Among 12 crystals of space group R-3m that contain nitrogen, I looked for one with an elastic constant C33 of 415 GPa, give or take 10 GPa. Each candidate was calculated separately with PET-OMat-S in UPET 0.3.1. Here is the mean nearest-neighbour distance for each candidate, taken from earlier calculations:

```
candidate  mean nearest-neighbour distance (Å)
ZnCN2                                   1.4778
Y2CN                                    2.4820
ZnSiN2                                  2.0032
VGeN2                                   2.1304
ScAl2GaN4                               2.0974
ZnGeN2                                  2.1020
Ga4InN5                                 2.1674
YGaN2                                   2.2761
Si5PbN8                                 1.8688
Hf3RuN4                                 2.2161
Ce2AsN                                  2.6713
Sn2PN                                   2.5704
```

For crystals of space group R-3m that contain nitrogen, earlier results suggest that those with a larger mean nearest-neighbour distance mostly have a lower elastic constant C33. That helps narrow down which candidate to try.

1. First up: ZnGeN2, with an elastic constant C33 of 391 GPa.
2. The value falls short, so the search moves to a smaller mean nearest-neighbour distance. ZnSiN2, with 2.0032 Å, comes out at 371 GPa.
3. ZnSiN2 went in the opposite direction to what the mean nearest-neighbour distance suggested, so the mean nearest-neighbour distance is only a rough guide. Since the result is below the target, I picked a crystal with a smaller mean nearest-neighbour distance, Si5PbN8 with 1.8688 Å, and got 412 GPa.

This crystal fits 415 GPa, which means the search is over after three runs.